### Searching crystals that contain phosphorus for a chosen mean nearest-neighbour distance

The task is to pick from 10 crystals that contain phosphorus the one whose mean nearest-neighbour distance is 2.643 Å, to within 0.020 Å. Each candidate in turn is calculated with PBEsol, using the unnamed plane-wave code.

The mean atomic mass is already known for each candidate.

| candidate | mean atomic mass (u) |
|---|---|
| SnP (I4mm) | 74.84 |
| Zn4AsPH2O10 (P1) | 29.41 |
| ScMnNi2P2 (Pmc2_1) | 46.54 |
| Gd2GaAu2P (P-6m2) | 134.86 |
| YPt2SnP (P4/nmm) | 125.75 |
| YCdPt2P (P4/nmm) | 124.49 |
| Bi4PIO4 (C2/m) | 105.78 |
| Al2Ga4As3P3 (Pm) | 54.21 |
| Sn3P2N2 (P2_1/m) | 63.73 |
| Al2In2P3N (Pmm2) | 48.82 |

For crystals that contain phosphorus, earlier results show that a higher mean atomic mass mostly goes with a larger mean nearest-neighbour distance. This guides the choice.

1. Starting with Al2Ga4As3P3, we obtain 2.380 Å.
2. The value is too low. Next comes SnP, whose mean atomic mass is higher, at 74.84 u. It gives 2.612 Å.
3. Since the value is too low, the next candidate has a higher mean atomic mass. That is Bi4PIO4, with 105.78 u. Its result is 2.416 Å.
4. The result for Bi4PIO4 went the wrong way. The mean atomic mass does not fully control the result. The search continues. Since the value is too low, the next candidate has a higher mean atomic mass. That is Gd2GaAu2P, with 134.86 u. Its result is 2.702 Å.
5. A linear estimate from the last two points gives a mean atomic mass of about 128.86 u. Of those left, YPt2SnP comes nearest, with 125.75 u. It gives 2.631 Å.

That matches the target of 2.643 Å. The search ends here.